**Finding the biaxial strain in the (0001) plane that gives Rb2HfCdSe4 (P-6m2) a target mean nearest-neighbour distance**

For Rb2HfCdSe4 (P-6m2), we look for the biaxial strain in the (0001) plane that gives a mean nearest-neighbour distance of 2.7867 Å within 0.0010 Å, using PBE calculations in GPAW. Runs are possible only at -0.75, 0, +0.75 and +1.5 %, and the search therefore stays within this set.

Starting at 0 %, we find 2.7790 Å. The current value is too low. Since stretching a crystal usually moves its atoms apart, the search moves to +0.75 %, which gives 2.7869 Å. This is close enough to the target of 2.7867 Å, and the protocol ends after two runs. An interpolation between the runs gives 2.7867 Å at roughly +0.731 %.